Which share of S replaced by Se gives HfS2 (single layer) a lattice parameter a of 3.779 Å within 0.008 Å? Calculations with MACE-MPA-0 in MACE 0.3.16 answer this. No settings other than 0, 16.7, 83.3 and 100 % can be run.

We start at 16.7 % and obtain 3.665 Å.

This is too low, and one run does not show which way to go. A second run at 0 % gives 3.642 Å.

A straight line through the last two runs reaches the target at about 99 %. The nearest available setting is 100 %, which gives 3.806 Å.

By a linear estimate, the target lies at about 84 %. The next run uses 83.3 %, the nearest available, and gives 3.777 Å.

This meets the target within the tolerance, which ends the search.